**The lattice parameter a of Be (hcp) as a function of pressure**

The aim is to find the pressure that brings the lattice parameter a of Be (hcp) to 2.173 Å within 0.004 Å, using PET-OMAD-S calculations performed in UPET. The available runs are restricted to the settings 0, 4, 8, 12 and 16 GPa.

The search starts at 0 GPa, where the result is 2.255 Å. The last value was too high. Because pressure usually shortens the lattice parameters, the search continued at 8 GPa, where the value is 2.211 Å. The last two results, joined by a straight line, reach the target at roughly 14.9 GPa. At 16 GPa, the nearest available setting, the result is 2.173 Å. The value is within the tolerance of the target, so the search stops here, after three runs in total.